Below, the strain along [110] under uniaxial stress is varied for BeS (zinc blende) until its phonon-limited electron mobility at 300 K along the stress lies within 10 cm²/(V s) of 526 cm²/(V s). The calculations were done in Quantum ESPRESSO with PBEsol. Mobilities combine HSE06 bands (VASP) with GGA electron–phonon couplings (Quantum ESPRESSO). Keep in mind that runs exist for -0.5, 0, +0.5 and +1 % only.

We start at +0.5 %, which gives 641 cm²/(V s). Too high. Since one point says nothing about the direction, we make a second run at +1 %, which gives 720 cm²/(V s). A straight line through the two latest points meets the target at roughly -0.23 %, so the next run is at the nearest available setting, 0 %. It yields 574 cm²/(V s). Drawing a straight line through the last two results, we expect the target at about -0.33 %. The run at -0.5 %, the nearest setting we can use, gives 526 cm²/(V s). This is within the tolerance, so the search stops here.